**Target lattice parameter c of TaNbO5 (Pm) and the corresponding pressure**

This memo sets out a search for the pressure giving TaNbO5 (Pm) a lattice parameter c of 6.7799 Å within 0.0030 Å, using r2SCAN calculations in VASP. Runs are limited to 0, 1.5, 3, 4.5 and 6 GPa, and no intermediate settings are available.

Starting at 0 GPa, the value obtained is 6.7969 Å. The value so far is too high. Since pressure usually shortens the lattice parameters, the next setting is 3 GPa, on the side this indicates. It gives 6.7645 Å. The last two runs, joined by a straight line, point to about 1.6 GPa. The run at 1.5 GPa, the nearest available, gives 6.7795 Å. This meets the target of 6.7799 Å within tolerance. The search is complete after three runs.

For reference, all runs are tabulated below in chronological order.

```
pressure (GPa)   c (Å)
0               6.7969
3               6.7645
1.5             6.7795
```